Band gap of AlH3 (R-3c) as a function of strain along [0001] under uniaxial stress

At which strain along [0001] under uniaxial stress does the band gap of AlH3 (R-3c) come to 3.255 eV? The answer is found by calculations with r2SCAN in GPAW. A deviation of up to 0.020 eV is accepted. Only the settings -2, -1, 0, +1 and +2 % are available for runs.

The first run is at 0 %. It gives 3.088 eV. The result lies below the target. The direction of change is not yet known. The next run, at +1 %, gives 2.983 eV. A straight line through the last two runs reaches the target at about -1.6 %. The nearest available setting is -2 %. The run at -2 % gives 3.242 eV. The result is close enough to the target. The search finishes after three runs.